Which of 11 crystals that contain indium has a mean nearest-neighbour distance of 2.463 Å, within 0.007 Å? We calculate the mean nearest-neighbour distance for one candidate at a time with GFN1-xTB in tblite. Each candidate's mean atomic mass is already available. The table lists it.

| candidate | mean atomic mass (u) |
|---|---|
| Al2InP3 (P3m1) | 44 |
| GaInAsP3 (P3m1) | 59 |
| GaInAsP (C2) | 73 |
| GaIn2P3 (P3m1) | 65 |
| Al2InBP4 (Pm) | 38 |
| GaInAsP (Cm) | 73 |
| Al2In2As3N (R3m) | 65 |
| In4SbAs3 (P-43m) | 101 |
| Ga3InAs4 (P-43m) | 78 |
| AlGaIn2P4 (Fmm2) | 56 |
| Ga3In2P5 (R3m) | 59 |

Within crystals that contain indium, earlier results show that the mean nearest-neighbour distance is mostly larger when the mean atomic mass is higher. Candidates are chosen with this in mind. We start with Al2InBP4 and obtain a mean nearest-neighbour distance of 2.259 Å. This is too low, so the next candidate has a higher mean atomic mass: GaInAsP (C2), with 73 u. It gives 2.462 Å. This crystal is the one that was looked for, and the search ends.